Finding a chosen elastic constant C12 among crystals of four elements

Which of 16 crystals of four elements has an elastic constant C12 of 161.58 GPa, within 7.00 GPa? The elastic constant C12 is calculated for one candidate at a time. The calculations use MACE-MPA-0 in MACE 0.3.16.

The volume per atom of every candidate is known from earlier calculations. Here they are.

```
candidate,structure,volume per atom (Å³)
ZrHfWC,P-6m2,16.25
AlCdCoRu,P4mm,14.56
MgSnPbSe3,P3m1,26.35
AlInCO,P6_3mc,13.03
CsCa4AsO3,P-6m2,26.19
Ti3NbCN3,R3m,10.01
Li4ZnIn2Co,R3m,16.06
AlIn5As2P4,P3m1,26.53
RbKSn2O3,R-3m,24.52
ZrHfCN,P4/mmm,12.24
Zn2Co6BN,P4/mmm,10.70
LaYCr2O6,R3,11.97
Na2Mn2BiAs,P4mm,23.31
Co2Au4Pd3Sb3,P3m1,20.23
ZrMoCN,P3m1,11.65
LiNdSO,P4/nmm,16.91
```

Earlier results for crystals of four elements show a trend. Those with a larger volume per atom mostly have a lower elastic constant C12. This guides the choice. The search begins with MgSnPbSe3. The elastic constant C12 is 32.84 GPa. The result is below the target. A crystal with a smaller volume per atom is needed. Li4ZnIn2Co has a volume per atom of 16.06 Å³, and it gives 25.38 GPa. The result for Li4ZnIn2Co moved away from the target. This goes against the rule of thumb. So the volume per atom is not all that counts. The search goes on. I need a higher value, so I go to a crystal with a smaller volume per atom. For Zn2Co6BN, with 10.70 Å³, I get 120.68 GPa. That is too low. So the next crystal should have a smaller volume per atom. The choice is Ti3NbCN3, with a volume per atom of 10.01 Å³. It gives 157.78 GPa. The search ends here. This crystal is the one sought.